To find a crystal with a formation energy of -0.60 eV/atom (within 0.09 eV/atom) among 9 crystals that contain hafnium, I ran PBEsol calculations in VASP 6.6.1, one candidate after another. For guidance, the table below gives the known mean atomic mass of each candidate.

```
candidate  structure  mean atomic mass (u)
Hf2GeSnO8      P-4m2                 56.36
HfGa         WC type                124.11
Zr3Hf2N5        C2/m                 70.07
HfNbPb2O6       I4mm                 78.18
Hf2Pb3O7      I4/mmm                 90.88
Hf2WSiO8          Pm                 58.07
HfTiNbVO8       Pmmm                 41.52
HfSn3O8         R-3m                 55.22
HfTa2SiC2      P-3m1                 98.75
```

For crystals that contain hafnium, previous results suggest that where the mean atomic mass is higher, the formation energy is mostly higher too. I let that guide the search.

1. For HfTiNbVO8, the first candidate, the formation energy came out as -2.95 eV/atom.
2. With the result too low, I turned to HfTa2SiC2, which has a higher mean atomic mass (98.75 u), and obtained -0.64 eV/atom.

So this is the crystal in question, and the search ended after two runs.